Searching crystals of space group C2/m for a chosen maximum zone-centre phonon frequency without LO shift

The task: find, among 12 crystals of space group C2/m, a crystal whose maximum zone-centre phonon frequency without LO shift comes within 20.00 cm⁻¹ of 319.77 cm⁻¹. UPET computes one candidate after the other with PET-MAD-S 1.6+D3(BJ). From earlier calculations, the mean nearest-neighbour distance of each candidate is known. The values are as follows.

| candidate | mean nearest-neighbour distance (Å) |
|---|---|
| Zr2Hf3S10 | 2.545 |
| CdHgCl4 | 2.651 |
| Sc4GaN5 | 2.190 |
| Sr2TaInN4 | 2.268 |
| GaTe | 2.535 |
| NaIn2AgS4 | 2.673 |
| Bi4Te3S3 | 2.862 |
| W2TeSe3 | 2.555 |
| Hf3TiSe8 | 2.611 |
| GaS | 2.331 |
| GaSe | 2.447 |
| AuBiCl4 | 2.709 |

In earlier results for crystals of space group C2/m, candidates whose mean nearest-neighbour distance is larger mostly have a maximum zone-centre phonon frequency without LO shift that is lower. This guides which one the search tries.

We begin with Sr2TaInN4, which gives 656.95 cm⁻¹.

Since the value lies above the target, we choose NaIn2AgS4 for its larger mean nearest-neighbour distance, 2.673 Å. Its result is 296.78 cm⁻¹.

A straight line through the last two results puts the target at a mean nearest-neighbour distance of about 2.647 Å. Of the remaining candidates, CdHgCl4 comes nearest with 2.651 Å, and it gives 230.63 cm⁻¹.

Here the rule of thumb fails: CdHgCl4 lands further from the target, and the mean nearest-neighbour distance proves only a rough guide. The search continues. Since the value lies below the target, we choose GaTe for its smaller mean nearest-neighbour distance, 2.535 Å. Its result is 293.57 cm⁻¹.

The last two results, joined by a straight line, suggest a mean nearest-neighbour distance of about 2.487 Å. Among those left, GaSe (2.447 Å) fits best. Its result is 312.24 cm⁻¹.

With that, the search finds its crystal and ends.